Which of these 9 crystals that contain tantalum comes to a shear modulus of 24.0 GPa within 5.0 GPa? Candidates are taken one at a time, with PET-OMAD-S calculations in UPET 0.3.1.

The formation energy of each candidate is known from earlier calculations:

| candidate | structure | formation energy (eV/atom) |
|---|---|---|
| Ta5W4Mo | P4/mmm | -0.094 |
| TaNbN2 | P321 | -1.311 |
| Ta3Nb3GaPt | R3 | -0.315 |
| Ta2NbP3 | P-6m2 | -1.043 |
| Ta5Nb3C8 | R3m | -0.668 |
| Ta3Nb | Fm-3m | 0.004 |
| TaNbWC3 | I4mm | -0.369 |
| TaNb3Bi2P2 | Pmm2 | -0.277 |
| TaSi5Ge6 | C2 | 0.266 |

Previous results suggest that, for crystals that contain tantalum, the shear modulus is mostly lower where the formation energy is higher. Candidates are picked with this in mind. The first candidate is TaNbN2, and its shear modulus comes out as 163.6 GPa. That is too high, so a crystal with a higher formation energy is next: Ta3Nb, whose formation energy is 0.004 eV/atom. It gives 23.0 GPa. This crystal is the one sought, and the search ends.